Which of these 14 crystals of space group P3m1 has a longitudinal speed of sound of 4.6 km/s, within 0.1 km/s? I answered this with PET-OMat-S calculations in UPET 0.3.1, one candidate after another. The candidates and their mean atomic masses, which are already known:

| candidate | mean atomic mass (u) |
|---|---|
| TaWCN | 97.70 |
| In2NiAgAu | 118.63 |
| Si5Ge7 | 54.07 |
| Co5Ni3SiGe3 | 59.73 |
| Si5Ge5C2 | 43.97 |
| Mg3Zn2CdTe6 | 90.14 |
| NiAuSn2 | 123.27 |
| Al2InBAs4 | 59.91 |
| Al3CoCu | 40.69 |
| InAg2Au | 131.88 |
| MnCrBiP | 86.72 |
| MgCd2HgS4 | 72.24 |
| TiNbCo8W2 | 81.66 |
| ZnCd2CuO4 | 52.22 |

For crystals of space group P3m1, earlier results suggest that the longitudinal speed of sound is mostly lower when the mean atomic mass is higher. I pick the next candidate with this in mind.

The first run, on Al3CoCu, gives 6.8 km/s.

That is too high, so I take a crystal with a higher mean atomic mass: Mg3Zn2CdTe6, with 90.14 u. It gives 3.5 km/s.

Going by a straight line through the last two results, the target lies near a mean atomic mass of 73.66 u. The closest remaining candidate is MgCd2HgS4, at 72.24 u, which gives 4.0 km/s.

Drawing a straight line through the two most recent results, the target corresponds to a mean atomic mass of roughly 50.76 u. Of the candidates left, ZnCd2CuO4 (52.22 u) is nearest, and its result is 4.6 km/s.

This crystal meets the target within the tolerance, and I stopped after four runs.